The target is an electron affinity of 4.940 eV, with a tolerance of 0.200 eV, among 10 films with (001) faces that contain oxygen. Each candidate is calculated separately with PBE in VASP. Earlier calculations give the band gap for every candidate, listed below.

| candidate | crystal structure | film | band gap (eV) |
|---|---|---|---|
| KIO4(001) | I4_1/a | 13.0 Å | 2.423 |
| TiO2(001) | Pnma | 9.1 Å | 2.463 |
| Y2HfO5(001) | Cmcm | 5.4 Å | 2.486 |
| LuTaO4(001) | P2/c | 7.9 Å | 3.194 |
| NaGdO2(001) | I4_1/amd | 8.0 Å | 2.440 |
| MgSiO3(001) | – | 7 Å, O at the surface | 3.238 |
| MgGeO3(001) | C2/m | 17.2 Å | 1.395 |
| PbCO3(001) | Pnma | 8.6 Å | 3.245 |
| BaO2(001) | I4/mmm | 10.4 Å | 2.480 |
| Ge2Sn3O10(001) | – | 8 Å, Ge at the surface | 0.491 |

Earlier results for films with (001) faces that contain oxygen show that those with a larger band gap mostly have a smaller electron affinity. That guides the choice of the next candidate.

I started with BaO2(001) and got an electron affinity of 1.923 eV. To bring the value up, the next candidate has a smaller band gap: Ge2Sn3O10(001) (0.491 eV). The result is 6.875 eV. A linear estimate from the last two points places the target near a band gap of 1.268 eV. The nearest candidate left is MgGeO3(001) (1.395 eV), which gives 4.860 eV. With this result inside the tolerance, the search is complete after three runs.